**Target density: candidates among crystals with the half-Heusler structure**

Using VASP with PBE, we calculate the density of 14 crystals with the half-Heusler structure one by one until one comes to 3.68 g/cm³, within 0.30 g/cm³. For every candidate, the mean atomic mass is known beforehand and given below.

| candidate | mean atomic mass (u) |
|---|---|
| CePtBi | 181.39 |
| NaBeAs | 35.64 |
| NaLiS | 20.66 |
| ZrSO | 46.43 |
| HfPtSn | 164.09 |
| CeCuBi | 137.55 |
| PtMoSi | 106.37 |
| AlInCu | 68.45 |
| HfTiSi | 84.81 |
| YPdGe | 89.32 |
| LaCoTe | 108.48 |
| TiNiSb | 76.11 |
| DyPdBi | 159.30 |
| GaAgSi | 68.56 |

In earlier results for crystals with the half-Heusler structure, the mean atomic mass and the density mostly rose together, with a higher mean atomic mass matching a higher density. This informs which candidate comes next.

The first candidate is TiNiSb, and its density comes out as 7.19 g/cm³. Too high. The next choice is NaLiS, whose mean atomic mass of 20.66 u is lower, and its result is 1.72 g/cm³. From the last two results, a linear estimate points to a mean atomic mass of roughly 40.53 u. Among those left, NaBeAs is closest with 35.64 u. It returns 3.54 g/cm³. With this, the crystal that was looked for is found.